The aim is to find, among 12 crystals of space group P4_2/mnm, one with a formation energy of −0.399 eV/atom within 0.080 eV/atom. Candidates are calculated one at a time with PBE in VASP.

The mean atomic mass is already known for each candidate and is listed below.

| candidate | mean atomic mass (u) |
|---|---|
| ErZrZnFe2 | 87.1 |
| CoPb3Bi | 177.9 |
| MoO2 | 42.6 |
| LuNi4P2 | 67.4 |
| TbNi4P2 | 65.1 |
| V10Pd4Ru | 69.1 |
| CrO2 | 28.0 |
| LaFe4Sn2 | 85.7 |
| HoNi4As2 | 78.5 |
| MgTa2O6 | 53.6 |
| GaFeHg2 | 131.7 |
| WO2 | 71.9 |

Among crystals of space group P4_2/mnm, a higher mean atomic mass has in earlier results mostly gone with a higher formation energy. The search makes use of this.

The calculation for LaFe4Sn2, the first candidate, gives a formation energy of −0.035 eV/atom. As the value is above the target, WO2 is tried next, having a lower mean atomic mass (71.9 u). It yields −1.854 eV/atom. Since the result is too low, HoNi4As2 is chosen next for its higher mean atomic mass of 78.5 u. The result is −0.627 eV/atom. Status: no match. Wanted mean atomic mass: between 78.5 u and 85.7 u, as inferred from the results so far and the search rule. Untried candidates in that range: none. Closest result: HoNi4As2, −0.627 eV/atom.